We want to find the shear strain between [11-20] and [1-100] at which the mean nearest-neighbour distance of NbN (WC type) reaches 2.221 Å, within 0.001 Å. To answer this, we run r2SCAN calculations in GPAW 26.7.0. Only the following settings can be computed: 0, +1.5, +3 and +4.5 %.

At 0 %, the first calculation yields 2.228 Å. Too high at the first, end-of-range setting. That leaves settings on one side only. The next, +3 %, gives 2.214 Å. If we draw a straight line through the last two results, it meets the target near +1.5 %. We therefore run at +1.5 %, the closest available setting, and obtain 2.221 Å. This value is close enough to the target, so the search is finished.